# Controlling the lattice parameter a of Co8SiGe3 (Imm2) with the pressure

The question here is at which pressure the lattice parameter a of Co8SiGe3 (Imm2) comes to 3.9321 Å, to within 0.0040 Å. Calculations with MACE-MPA-0 in MACE are used to find it. We are restricted here to a fixed set of settings, namely 0, 4, 8 and 16 GPa.

We start with 0 GPa and obtain 4.0058 Å. We know that pressure usually shortens the lattice parameters. With the current value too high, this points to 8 GPa as the next setting, and the run there gives 3.9650 Å. A linear estimate from the last two runs points to about 14.5 GPa. The nearest setting we can use is 16 GPa, and it gives 3.9299 Å. That lies close enough to the target of 3.9321 Å, and the search is complete after three runs.